## Adjusting biaxial strain in the (001) plane to reach a chosen mean nearest-neighbour distance in SiGe (P2_1/m)

The question was at which biaxial strain in the (001) plane the mean nearest-neighbour distance of SiGe (P2_1/m) came to 2.3953 Å, within 0.0020 Å. This was answered by Tersoff calculations in LAMMPS. Runs were possible only at -2.4, -1.2, 0, +1.2 and +2.4 %.

The first run, at 0 %, gave 2.3773 Å. The value so far was too low. Since stretching a crystal usually moves its atoms apart, the next run used +2.4 %, on the side this pointed to, and gave 2.3954 Å. The search ended here, since the result was inside the tolerance. Total: two runs. By interpolation between the runs, the setting for exactly 2.3953 Å was about +2.39 %.